At which pressure does In2Cu2TeS3 (C2) reach a mean nearest-neighbour distance of 2.337 Å, within 0.002 Å? MACE-MPA-0+D3(BJ) calculations in MACE 0.3.16 answer this. The available settings are 0, 1, 2, 3 and 4 GPa, and no others.

A first run at 0 GPa yields 2.381 Å. The current value is too high. As pressure usually brings the atoms closer together, 2 GPa is the setting to try next. It gives 2.357 Å.

The last two runs, joined by a straight line, point to about 3.7 GPa. At 4 GPa, the closest available, the result is 2.336 Å. This is within the tolerance of the target, so the search ends.

The table below gathers these runs in sequence.

| pressure (GPa) | mean nearest-neighbour distance (Å) |
|---|---|
| 0 | 2.381 |
| 2 | 2.357 |
| 4 | 2.336 |